Here we look for a crystal with a substitution energy of 3.1 eV, within 0.1 eV, among 9 antimony-doped crystals. One candidate at a time is calculated with MACE-MPA-0+D3(BJ) using MACE 0.3.16. The table below collects the change in volume per atom for all candidates, known from earlier calculations.

| candidate | crystal structure | defect | change in volume (%) |
|---|---|---|---|
| W3MoTe2Se6 | Pmm2 | Sb-doped, cell of 24 atoms | −0.85 |
| Ga2In2TeSe3 | P3m1 | Sb-doped, cell of 32 atoms | 0.45 |
| TaAs | I4_1md | Sb-doped, cell of 36 atoms | 1.13 |
| Ga4TeSe3 | P3m1 | Sb-doped, cell of 32 atoms | −0.19 |
| Mo2TeSe2S | P3m1 | Sb-doped, cell of 36 atoms | −0.62 |
| WSeS | P-6m2 | Sb-doped, cell of 36 atoms | 1.40 |
| PbI2 | CdI2 type | Sb-doped, −0.75% biaxial strain in the (0001) plane, cell of 27 atoms | −1.76 |
| Pd3P2S8 | P-3m1 | Sb-doped, cell of 26 atoms | 2.37 |
| WSe2 | P6_3/mmc | Sb-doped, cell of 24 atoms | 3.01 |

For antimony-doped crystals, earlier results show a common pattern: when the change in volume per atom is larger, the substitution energy is mostly higher as well. Let's use that to pick candidates.

We begin with Sb-doped Mo2TeSe2S. Its calculated substitution energy is 0.5 eV. This is too low, so a crystal with a larger change in volume per atom is taken next: Sb-doped WSe2, with 3.01 %. It gives 3.1 eV. This is the crystal we were looking for, so the search is finished.